Aim of this experiment: find, among 12 crystals that contain zirconium, one with a Young's modulus of 53.8 GPa (tolerance 0.8 GPa). Method: PBE+D3(BJ) in the unnamed plane-wave code, one candidate after the other. For each candidate, the mean nearest-neighbour distance is known from previous calculations, as listed here.

| candidate | structure | mean nearest-neighbour distance (Å) |
|---|---|---|
| ZrTiTe2N | R3m | 2.474 |
| Zr2TeSeS2 | Pm | 2.628 |
| ZrHf3P4I4 | P3m1 | 2.679 |
| ZrNb2SnS8 | P3m1 | 2.517 |
| Zr2Se3S | P-3m1 | 2.658 |
| Zr3Se5S | Cm | 2.635 |
| ZrHf2S6 | C2/m | 2.541 |
| ZrHf2PtS8 | P-1 | 2.477 |
| ZrPtSe2S2 | P-3m1 | 2.533 |
| Zr2SeS3 | Cm | 2.571 |
| ZrSnSe2S2 | P3m1 | 2.618 |
| ZrHf2Se2S4 | Cm | 2.565 |

Earlier results for crystals that contain zirconium show that those with a larger mean nearest-neighbour distance mostly have a lower Young's modulus. This guides the choice of the next candidate.

We start with ZrHf2Se2S4 and obtain a Young's modulus of 65.6 GPa. That is too high, so a crystal with a larger mean nearest-neighbour distance is next: Zr2Se3S, with a mean nearest-neighbour distance of 2.658 Å. It gives 43.8 GPa. From a linear estimate through the two most recent results, the target should lie at a mean nearest-neighbour distance of about 2.615 Å. The next candidate is ZrSnSe2S2, with 2.618 Å, and it gives 53.7 GPa. This crystal is therefore the one we were looking for, and the search ends after three runs.